Pressure as a means of setting the lattice parameter c of Sc2GaIn2N5 (R3m)

At which pressure does the lattice parameter c of Sc2GaIn2N5 (R3m) reach 37.70 Å, within 0.10 Å? This was determined by PBEsol calculations in VASP 6.6.1. The setting may take the values 0, 5, 10 and 20 GPa and no others.

Starting at 20 GPa, the calculation returns 37.38 Å.

The result up to this point is too low. Given that pressure usually shortens the lattice parameters, the setting 10 GPa is taken next, and it gives 37.89 Å.

The search ends without a setting that satisfies the tolerance. The target, 37.70 Å, falls between the results for the adjacent settings 10 GPa and 20 GPa. Of these, 10 GPa comes closest, giving 37.89 Å. Interpolating linearly, the target would be reached at approximately 13.7 GPa.